Searching over pressure for a target lattice parameter a in CF4 (C2/c)

Here we search for one setting. What pressure brings the lattice parameter a of CF4 (C2/c) to 7.94 Å? We accept any result within 0.04 Å. The runs use VASP with HSE06+D3. Our choice is limited to 0, 2, 4, 6 and 8 GPa. Any other setting is outside what we can compute.

We begin with a run at 2 GPa. It returns 8.12 Å.

Physics tells us that pressure usually shortens the lattice parameters. The value is too high, so we step to 4 GPa. The result is 7.95 Å.

This is within the tolerance, and the search ends. In total we made two runs.